Al2GaAs2P (P3m1): the biaxial strain in the (0001) plane needed for a target minimum direct gap

For Al2GaAs2P (P3m1), the biaxial strain in the (0001) plane is sought that brings the minimum direct gap to 1.427 eV, within 0.020 eV, using PBEsol calculations in FLEUR. The accessible settings are limited to -1, 0, +1 and +2 %.

A first calculation at 0 % returns 1.356 eV. One run cannot show the direction for a value below the target. A run at +2 % is added and gives 1.063 eV. The change went the wrong way, so the next run is at -1 %, on the opposite side, yielding 1.439 eV. This matches the target within the tolerance. The search ends here, after three runs. Interpolating between the runs places exactly 1.427 eV at about -0.86 %.